**Finding the strain along [0001] under uniaxial stress at which Ti3Ta5C4 (P3m1) has the desired density**

To find the strain along [0001] under uniaxial stress at which Ti3Ta5C4 (P3m1) has a density of 11.67 g/cm³ (within 0.01 g/cm³), I ran PBEsol calculations in GPAW 26.7.0. We can run the calculations at -1.5, -1, -0.5 and 0 % and at no other setting.

Starting at -1 %, the result is 11.64 g/cm³. So far the value is too low. The next setting follows from the fact that stretching a crystal usually lowers its density, which points to -1.5 %. Its result is 11.67 g/cm³. The search ends at -1.5 %, where the value of 11.67 g/cm³ meets the target. It needed two runs.